Among 13 crystals that contain titanium, a crystal with a Young's modulus of 260.2 GPa ± 8.0 GPa is sought. Candidates are calculated one after another using UPET at the PET-OMat-S level.

For each candidate, the volume per atom has been obtained in earlier calculations. These values are listed here.

```
candidate           volume per atom (Å³)
TiTaNb2Ni8 (R3m)                   12.85
Ti3Al2Cu (P2/m)                    15.52
Ti2NbMoSi8 (Pmm2)                  14.48
CsTi2P2 (I4/mmm)                   27.11
Ti4AlSi4Ge3 (C2)                   15.17
Ti4Nb4Si5Ge3 (Pm)                  16.01
TiMo2N3 (P6_3/mmc)                  9.96
ZrTi9Ge6 (Amm2)                    16.55
Hf2TiVO8 (Pmmm)                    11.62
TiAl2Cu (Pmn2_1)                   14.90
TiTa8AlC6 (P-6m2)                  13.07
TiV2C (Cmcm)                       11.62
TiCu2Ag (I-4m2)                    14.49
```

Among crystals that contain titanium, a larger volume per atom has mostly been found together with a lower Young's modulus in earlier results, and the search is guided accordingly. Ti3Al2Cu was calculated first and yielded 125.3 GPa. Being below the target, the result points to a smaller volume per atom. For Hf2TiVO8 (volume per atom 11.62 Å³), the calculation gave 267.5 GPa. The target of 260.2 GPa is thereby met within the tolerance, and this crystal is identified as the one sought.